We want to know the biaxial strain in the (0001) plane at which SiC (P6_3mc) has a minimum direct gap of 3.788 eV, to within 0.009 eV. The runs below were done with r2SCAN in Quantum ESPRESSO 7.5. The structures used here are not relaxed with the same method. They were relaxed earlier with PBEsol. Calculations are available only at the following settings: -3.6, -2.4, -1.2 and 0 %.

A first calculation at -3.6 % yields 3.606 eV.

The first run was made at an extreme setting, and the result was below the target. Only one side of the range is left to try. With -2.4 % the value is 3.690 eV.

From a linear estimate based on the last two runs, the target should lie at about -1.0 %. Running at -1.2 %, the closest available setting, gives 3.751 eV.

A straight line through the two latest points meets the target at roughly -0.5 %, so the next run is at the nearest available setting, 0 %. It yields 3.789 eV.

This is within the tolerance, so the search stops here.

For reference, all of these runs are collected in the following table, in the order they were carried out.

```
strain (%)	minimum direct gap (eV)
-3.6	3.606
-2.4	3.690
-1.2	3.751
0	3.789
```